Among 9 crystals that contain carbon, one with a formation energy of 0.373 eV/atom (tolerance 0.050 eV/atom) is sought. Each candidate is calculated in turn at the LDA level in the unnamed code.

Values of volume per atom for each candidate, from earlier calculations, are listed below.

| candidate | volume per atom (Å³) |
|---|---|
| Ti3SnC4 (P-43m) | 13.3 |
| TiTa3C3 (R3m) | 11.6 |
| Ti6C5N (C2/m) | 9.6 |
| Zr3Nb3C4 (P3m1) | 13.9 |
| Ta2GeC (P3m1) | 16.2 |
| Hf3W3C2N4 (P321) | 10.7 |
| Si3Sn2Pb2C3 (R3m) | 17.7 |
| NbSiC2 (P6_3mc) | 11.9 |
| Ta2Nb4C3 (Cm) | 13.5 |

The selection uses a trend from earlier results for crystals that contain carbon: where the volume per atom is larger, the formation energy is mostly higher.

TiTa3C3 is calculated first and gives -0.700 eV/atom.

Too low. Moving to a larger volume per atom, the next run is Ta2GeC (volume per atom 16.2 Å³), with a result of 0.220 eV/atom.

A linear estimate from the last two results gives a volume per atom of roughly 17.0 Å³. The closest remaining candidate is Si3Sn2Pb2C3 (17.7 Å³), with a result of 0.348 eV/atom.

With this result the target of 0.373 eV/atom is met. This is the crystal sought.